## Search over pressure for a target density of SiGe2Sn (Pmm2)

For SiGe2Sn (Pmm2), the pressure is sought at which the density equals 5.12 g/cm³ to within 0.01 g/cm³. The runs were made in UPET 0.3.1 with PET-MAD-S 1.6. Runs are possible at 0, 1, 2, 3 and 4 GPa and at no other settings.

A first run was made at 0 GPa, giving 4.84 g/cm³. With the value so far being too low, the search is moved towards 2 GPa, because pressure raises the density. This run gives 4.99 g/cm³.

A straight line through the last two runs reaches the target at about 3.7 GPa. The nearest available setting, 4 GPa, was run next and gave 5.12 g/cm³. The result lies within the tolerance of the target, and no further runs are made. In total, three runs were required.